This section identifies which of 8 crystals that contain lanthanum has an effective electron mass of 1.696 mₑ, within 0.030 mₑ. We calculated candidates one by one with revPBE in SIESTA 5.4.2. The table below lists the band gap of each candidate from earlier calculations.

```
candidate  structure  band gap (eV)
LaCuAsCl         R3m          1.939
La2YScO6        Amm2          3.396
LaCuSbCl         R3m          1.591
LaYAl2O6         R32          4.475
LaTi2TaO8      I-4m2          2.514
LaCuPCl          R3m          1.999
LaTaGe2O8      I-4m2          2.743
La2YAlO6        Amm2          2.817
```

For crystals that contain lanthanum, earlier results show that the effective electron mass is mostly smaller where the band gap is larger. The search made use of this.

We began with La2YAlO6, which gives 0.667 mₑ.

The result falls short of the target. LaCuSbCl, with its smaller band gap of 1.591 eV, gives 1.699 mₑ.

The result is within the tolerance, so the search ends with this crystal after two runs.